# Searching among crystals that contain aluminium for a crystal with a chosen density

Target for this search: a density of 4.0 g/cm³, within 0.2 g/cm³, among 10 crystals that contain aluminium. Candidates are calculated in turn with PBE in GPAW 26.7.0. Known values of mean atomic mass for the candidates are collected below.

```
candidate              mean atomic mass (u)
AlBiN2 (P4/mmm)                          66
ZnAlAu (half-Heusler)                    96
YAl2Si2 (P-3m1)                          40
LaAl2BiO6 (R32)                          50
NbAl (P4/mmm)                            60
AlAs (zinc blende)                       51
TiNb3Al2C2 (P-3m1)                       51
Al2PBr (R-3m)                            41
Sc2AlInN4 (C2/m)                         36
Al3B2P5 (Imm2)                           26
```

Earlier results for crystals that contain aluminium show that those with a higher mean atomic mass mostly have a higher density. This guides the choice among the candidates. The search begins with TiNb3Al2C2, which gives 5.8 g/cm³. Too high. Next is Sc2AlInN4, whose mean atomic mass of 36 u is lower, with a result of 5.4 g/cm³. Since the result is above the target, Al3B2P5 is chosen next for its lower mean atomic mass of 26 u. Its result is 2.5 g/cm³. After three runs, the search has not found the wanted crystal. The results so far, together with the rule that guided the search, place its mean atomic mass between 26 u and 36 u, yet none of the untried candidates falls in that range. The closest result came from Sc2AlInN4, with 5.4 g/cm³.